In this exercise we look among 15 crystals of space group Imm2 that contain nitrogen for one with a Young's modulus of 444 GPa, within 10 GPa. The Young's modulus is calculated for one candidate at a time with PET-OMat-S in UPET 0.3.1. For every candidate the formation energy is known from earlier calculations, and the table below summarises these values.

```
candidate	formation energy (eV/atom)
Al7As2P3N2	-0.5856
Ta5MoC3N3	-0.6659
Ta3NbN4	-1.1869
ZrV2CN2	-1.0055
ZrHfTiN3	-1.7776
Ga7As2P3N2	-0.2352
Nb3CrN4	-0.9200
Al5AsP3N	-0.5971
Hf3VN4	-1.5310
ZrWN2	-0.9844
In7As2P3N2	-0.0403
B7As2P3N2	-0.1031
AlWN2	-0.3903
Al3P2N	-0.7413
Ga2InN3	-0.3040
```

Since earlier results for crystals of space group Imm2 that contain nitrogen show that those with a higher formation energy mostly have a lower Young's modulus, we let the formation energy guide our choice.

The first candidate is Ga2InN3, and the calculation gives 214 GPa. The result lies below the target. Following the rule of thumb, we pick a crystal whose formation energy is lower, namely Ta3NbN4 (−1.1869 eV/atom), and obtain 540 GPa. A straight line through the last two results puts the target at a formation energy of about −0.9269 eV/atom. Of the candidates left, Nb3CrN4 is closest, at −0.9200 eV/atom. It gives 449 GPa. At 449 GPa, the result for Nb3CrN4 meets the target of 444 GPa, and the search is complete after three runs.